To find where the volume per atom of MgZnTe2 (P3m1) equals 32.854 Å³ within 0.070 Å³, we vary the biaxial strain in the (0001) plane and calculate each setting with PBE in VASP 6.6.1. We compute this quantity only at -1, 0, +1 and +2 %.

We start at 0 % and obtain 31.992 Å³. The value so far is too low. Since stretching a crystal usually gives it more volume, the next run uses +1 %, which gives 32.428 Å³. From a linear estimate, the target lies at about +2.0 %. The nearest setting we can use is +2 %, and it yields 32.864 Å³. The result meets the tolerance, and no further runs are needed.